**A search among crystals that contain scandium for a chosen density**

I searched 13 crystals that contain scandium for a density of 5.34 g/cm³, allowing 0.20 g/cm³. The calculations were made with r2SCAN in the unnamed code, one candidate after another. For all candidates the mean atomic mass was already available, as follows:

| candidate | structure | mean atomic mass (u) |
|---|---|---|
| ScN | rock salt | 29.48 |
| Sc2InN3 | I4/mmm | 41.13 |
| La2ScInO6 | C2/m | 53.36 |
| ScNbO4 | I4_1/a | 33.64 |
| SrSc2TiO6 | P4/mmm | 32.14 |
| Ba2ScSnO6 | Fm-3m | 53.43 |
| ScAl3C3 | P6_3/mmc | 23.13 |
| Ba2ScHfO6 | Fm-3m | 59.41 |
| ScPd2Sn | Heusler | 94.13 |
| Sc4AlInN6 | Cmmm | 33.81 |
| Sc2HfN3 | P-3m1 | 51.74 |
| Sc3O | P6_322 | 37.72 |
| LiScRhSb | F-43m | 69.14 |

For crystals that contain scandium, earlier results indicate that the density is mostly higher where the mean atomic mass is higher. The choice of candidates followed this. For Sc2HfN3, the first candidate, the result was 7.51 g/cm³. Since this exceeds the target, I turned to a crystal with a lower mean atomic mass, namely ScAl3C3 (23.13 u), and obtained 3.32 g/cm³. The last two results, taken on a straight line, point to a mean atomic mass of about 36.92 u. With 37.72 u, Sc3O comes nearest of the remaining candidates, and its result was 3.50 g/cm³. As the value was too low, I moved to Sc2InN3, whose mean atomic mass of 41.13 u is higher. It gave 5.78 g/cm³. I regret that the search ended without finding a crystal that meets the requirement. By the rule that guided it and by the results obtained, the mean atomic mass of the wanted crystal should fall between 37.72 u and 41.13 u. No untried candidate lies in that interval. Of all the crystals computed, Sc2InN3 came closest, with 5.78 g/cm³.